The aim was to identify the biaxial strain in the (100) plane at which TiSi3O8 (Cmmm) has a minimum direct gap of 1.854 eV, within 0.010 eV. To this end, PBEsol calculations were carried out with VASP 6.6.1. No runs are possible at settings other than -2.4, -1.6, -0.8 and 0 %.

At 0 %, a value of 1.706 eV was obtained.
The first run was performed at an end of the range of settings and fell short of the target. The remaining candidates therefore lay on one side only, and the calculation was repeated with -0.8 %, giving 1.781 eV.
A linear estimate from the previous two runs suggests -1.58 %. Accordingly, -1.6 % was chosen as the nearest available setting, yielding 1.857 eV.
The target of 1.854 eV is thus met within the tolerance, and the search was concluded after three runs.